The goal is the pressure that brings the change in volume per atom of SrSc2NbO6 (R32) to −1.50 %, within 0.20 %. We calculate with PBE in CP2K. For this question, the data set offers runs at 1.5, 3, 4.5 and 6 GPa and nowhere else.

Starting at 6 GPa, the calculation gives −4.93 %. A value that is too low at the outermost setting leaves only one direction open. The search therefore tries 3 GPa next and obtains −2.67 %. Drawing a straight line through the last two results, we expect the target at about 1.4 GPa. The run at 1.5 GPa, the nearest option, yields −1.40 %. The result is close enough to the target, and no further run is needed.